This exercise looks for a minimum direct gap of 0.93 eV, within 0.10 eV, among 9 crystals of space group Pm. Candidates are run one after the other with AM05 in SIESTA. These calculations start from structures relaxed with PBE. Below, the candidates are listed with their known mean atomic mass.

```
candidate   mean atomic mass (u)
Si5GeN8                    23.22
HfSi5N8                    30.78
Si5PbN8                    32.83
Al3SbAs2                   58.76
Al2GaBN4                   23.82
BeCd2HgTe4                118.10
Si2GeN4                    26.40
Al3BN4                     18.47
ZrSi5N8                    24.55
```

Earlier results for crystals of space group Pm show that those with a higher mean atomic mass mostly have a smaller minimum direct gap. This guides the choice of the next candidate. The first candidate is Si2GeN4. Its minimum direct gap comes out as 3.68 eV. We need a lower value and therefore a higher mean atomic mass. The next candidate, BeCd2HgTe4 (118.10 u), yields 0.67 eV. This is too low, so the next candidate has a lower mean atomic mass: Al3SbAs2, with 58.76 u. It gives 0.96 eV. The result matches the target of 0.93 eV, so this is the crystal sought. The search ends after three runs.